## Setting the strain along [111] under uniaxial stress to match a wanted volume per atom for HgTe (zinc blende)

Goal of this workflow: a volume per atom of 34.19 Å³ (within 0.02 Å³) for HgTe (zinc blende), reached by adjusting the strain along [111] under uniaxial stress. Each run is an HSEsol calculation in VASP 6.6.1. Calculations are possible at -1, 0, +1 and +2 %, and at no other settings.

To begin, we calculate at 0 %. The result is 34.06 Å³.

The result so far is too low. Since stretching a crystal usually gives it more volume, the next run moves to +2 %, which gives 34.36 Å³.

A straight line through the last two runs reaches the target at about +0.9 %. The nearest available setting is +1 %, which gives 34.20 Å³.

This meets the target within the tolerance. The search took three runs in total.